### A target mean nearest-neighbour distance among crystals that contain zinc

Which of 11 crystals that contain zinc has a mean nearest-neighbour distance of 1.89 Å, within 0.02 Å? We calculate the mean nearest-neighbour distance for one candidate at a time with PET-MAD-S 1.6 in UPET.

The following table gives the known mean atomic mass for each candidate.

```
candidate            mean atomic mass (u)
Zn4CdSeS4 (R3m)                        58
Zn5Cd2S7 (R3m)                         55
Zn3Pt3Sn2 (Pmm2)                      127
ZnGeN2 (P2_1/c)                        42
Zn2SeS (P4/nmm)                        60
SrCa3Zn2P4 (Amm2)                      46
ZnCd4SeS4 (Cm)                         72
ZnBePb2As4 (P1)                        99
Zn2Hg2SeS3 (Pmm2)                      88
Zn2C (antifluorite)                    48
Mg3Zn5Te8 (Cm)                         89
```

For crystals that contain zinc, earlier results link a higher mean atomic mass to a larger mean nearest-neighbour distance in most cases. The choice of candidates follows this rule.

The first candidate is Zn5Cd2S7. Its mean nearest-neighbour distance comes out as 2.36 Å. We need a lower value and therefore a lower mean atomic mass. The next candidate, ZnGeN2 (42 u), yields 1.89 Å. This crystal is the one that was looked for, and the search ends.